I ask at which pressure the lattice parameter c of SiC (R3m) reaches 52.7031 Å, within 0.0300 Å, and answer it with r2SCAN calculations in VASP. The available settings are limited to 0, 2, 4, 6 and 8 GPa. No other settings can be run.

The first run, at 0 GPa, gives 52.8515 Å. I next try 4 GPa, because the current value is too high and pressure usually shortens the lattice parameters. The run gives 52.5509 Å. On a straight line through the last two runs the target lies at about 2.0 GPa, so I go to 2 GPa, the nearest setting on offer. It gives 52.6989 Å. The result falls inside the tolerance, and I stop the search at this point.